For SrS (rock salt), the pressure is sought at which the density equals 3.930 g/cm³ to within 0.020 g/cm³. The calculations use PBEsol in Quantum ESPRESSO 7.5. The available settings are limited to 0, 1.5, 3 and 6 GPa, and no runs can be made at other values.

The initial run at 0 GPa gives a value of 3.739 g/cm³.
It is known that pressure raises the density. With the current value too low, this points to 3 GPa as the next setting, which gives 3.933 g/cm³.
This value meets the tolerance, and no further runs are needed.
For exactly 3.930 g/cm³, interpolation between the runs gives a setting of about 2.95 GPa.